## Finding the biaxial strain in the (0001) plane at which HfSnS4 (P-3m1) reaches a target minimum direct gap

At what biaxial strain in the (0001) plane is the minimum direct gap of HfSnS4 (P-3m1) equal to 1.66 eV, within 0.01 eV? We answer with PW91 runs in FLEUR MaX-R8.1. Before these calculations, the crystal structures were relaxed with PBE+D3(BJ). The search is restricted to -1.2, 0, +1.2 and +2.4 %, since no other settings can be run.

Run 1, at 0 %, gives 1.60 eV. This is too low, and one run cannot show which way to go, so a second run is made at +2.4 %. It gives 1.68 eV. Between 0 % and +2.4 % the result crosses the target, so the next setting is +1.2 %. It gives 1.66 eV. Close enough to 1.66 eV, within the tolerance. Done.

The table below collects each run in turn, from first to last.

| strain (%) | minimum direct gap (eV) |
|---|---|
| 0 | 1.60 |
| 2.4 | 1.68 |
| 1.2 | 1.66 |